This search finds the biaxial strain in the (10-10) plane for which TiMoN2 (P-6m2) reaches a density of 7.499 g/cm³, with a tolerance of 0.020 g/cm³. Runs use PBEsol in GPAW 26.7.0. Permitted settings for the runs are -3, -2, -1 and 0 %. Intermediate values are not available.

The first run, at 0 %, gives 7.391 g/cm³.

Stretching a crystal usually lowers its density. As the value is too low, -2 % is the next setting to try. It gives 7.605 g/cm³.

A linear estimate from the last two runs puts the target at about -1.0 %. The run at -1 %, the closest setting, gives 7.497 g/cm³.

That meets the target within the tolerance. The search stops here after three runs.